Calculations with PBE, run in CP2K, were set up to find the strain along [001] under uniaxial stress at which the volume per atom of SiGe3 (P-4m2) reached 23.408 Å³, give or take 0.030 Å³. Only a fixed set of settings was available for the simulations: 0, +1.5, +3 and +4.5 %.

The first run, at 0 %, gave 23.059 Å³. With the current value too low, the search drew on a basic fact: stretching a crystal usually gives it more volume. Following it, the next run was made at +3 % and gave 23.423 Å³. The value was within the tolerance of the target, which ended the search after two runs.